We look for the pressure at which Fe2CoNi (Heusler) has a mean nearest-neighbour distance of 2.37 Å. A result within 0.01 Å of this counts as a match. All runs use SevenNet-l3i5 in SevenNet. Before we look for an answer, keep in mind that calculations can only be run at a fixed set of settings, namely 0, 3, 6 and 12 GPa.

Our first calculation is at 0 GPa, and the result is 2.41 Å. The value so far is too high. We know that pressure usually brings the atoms closer together, so the next setting should lie on the side this points to. We try 6 GPa, which gives 2.39 Å. A linear estimate from the last two runs puts the target at about 12.0 GPa. The nearest setting we can use is 12 GPa, which gives 2.37 Å. This is close enough to the target of 2.37 Å, so the search ends after three runs.